The search covers 12 crystals that contain rubidium, with the goal of a mean nearest-neighbour distance of 2.3591 Å to within 0.0500 Å. Candidates are calculated one by one with PBE as implemented in VASP 6.6.1.

Before the search, the mean atomic mass of all candidates is known. The values are given below.

```
candidate	structure	mean atomic mass (u)
RbHgSe	Cmcm	121.7
Cs2Rb2PI	R-3m	99.1
CsRbSnBr6	F-43m	90.7
CsRbF2	P4/mmm	64.1
CsRbCl2	P4/mmm	72.3
CsRbSnCl6	F-43m	61.1
Rb6SbPTe8	Amm2	105.4
RbMgScN2	P-4m2	36.5
Rb2CaSnBr6	P4/mmm	80.9
Rb2PdCl4	P4/mmm	59.9
Rb2PdC2	P-3m1	60.3
Rb5NaSe3	P-62m	76.4
```

The choice is guided by earlier results for crystals that contain rubidium, in which a higher mean atomic mass was mostly accompanied by a larger mean nearest-neighbour distance.

The search begins with Rb2PdCl4, and the calculation gives 2.6445 Å.

Because the last result is too high, the search moves to a crystal with a lower mean atomic mass, namely RbMgScN2 (36.5 u). The result is 2.3447 Å.

This crystal meets the target of 2.3591 Å within the tolerance, and the search ends after two runs.